We search 11 crystals of space group P4/mmm for a volume per atom of 12.04 Å³, within 0.20 Å³. One candidate is calculated at a time, with SevenNet-0 in SevenNet 0.13.0. The table lists the mean atomic mass of each candidate. These values are already known.

| candidate | mean atomic mass (u) |
|---|---|
| Zn2NiPd | 74.0 |
| AlAuPd6 | 107.8 |
| TiAlBi2O6 | 58.9 |
| Sr2NbAlO6 | 39.1 |
| MgCdO2 | 42.2 |
| SnPbSO2 | 78.0 |
| Mg2HfTiO6 | 37.1 |
| KScNb2O6 | 36.6 |
| TiMoTe4 | 109.0 |
| Sr3MgO4 | 43.9 |
| LiGe2BiO6 | 45.7 |

For crystals of space group P4/mmm, earlier results link the two properties. Those with a higher mean atomic mass mostly have a larger volume per atom. The next candidate is chosen on this basis.

We start with LiGe2BiO6. It gives 10.96 Å³. The result is below the target. Next is TiAlBi2O6, whose mean atomic mass is higher, at 58.9 u. It gives 11.95 Å³. This is the one that was looked for. The search stops after two runs.